# Adjusting the biaxial strain in the (111) plane to reach a target strain normal to the plane in Li2O (antifluorite)

Our goal is a strain normal to the plane of −0.903 % for Li2O (antifluorite), within 0.090 %, and the setting we can change is the biaxial strain in the (111) plane. We find it by running r2SCAN calculations in VASP 6.6.1. The settings available to us are limited to -2, -1, +1 and +2 %, so the search has to stay within these values.

The first run, at +2 %, gives −1.081 %. Let us use what we know from physics. The current value is too low, and a crystal that is stretched in a plane usually gets thinner across it. That points us toward +1 %, and the calculation gives −0.634 %. Here no available setting gives the target. The neighbouring settings +1 % and +2 % give results on either side of −0.903 %, yet both fall outside the tolerance. The nearest result comes from +2 %, which gives −1.081 %. If we draw a straight line between the two results, it meets the target at about +1.6 %.